I searched 15 crystals that contain nitrogen for a mean nearest-neighbour distance of 1.898 Å within 0.020 Å. The mean nearest-neighbour distance of each candidate was computed individually with PBE in SIESTA. The search draws on the known mean atomic mass of each candidate, given in this table.

| candidate | structure | mean atomic mass (u) |
|---|---|---|
| Hf2TiTaN4 | P2/m | 80 |
| MgSiN2 | P3m1 | 20 |
| Mg3Si2Ge2SnN8 | P1 | 32 |
| MgSiN2 | Pna2_1 | 20 |
| Al3Ga2InP2N4 | Cm | 38 |
| Al2Ga2Sb3N | Pm | 72 |
| GaSbN2 | P-4m2 | 55 |
| ZrHf3N4 | Pm-3m | 85 |
| Ba2ZnN2 | I4/mmm | 74 |
| TaW3N4 | P-3m1 | 99 |
| VMo2N3 | P-6m2 | 47 |
| TiGeN2 | R-3m | 37 |
| Zr2SN2 | P-3m1 | 49 |
| NbCrN2 | P4/mmm | 43 |
| TiNbMoN3 | Imm2 | 46 |

In earlier results for crystals that contain nitrogen, those with a higher mean atomic mass mostly had a larger mean nearest-neighbour distance. I relied on this when choosing the next candidate.

1. A first calculation for VMo2N3 gave 2.134 Å.
2. With the result too high, a lower mean atomic mass was called for, and MgSiN2 (P3m1) (20 u) came next, giving 1.802 Å.
3. From the last two results, a linear estimate pointed to a mean atomic mass of about 28 u. Among the remaining candidates, Mg3Si2Ge2SnN8 was closest, with 32 u, and its result was 1.897 Å.

The calculation for Mg3Si2Ge2SnN8 gave 1.897 Å, which meets the target of 1.898 Å.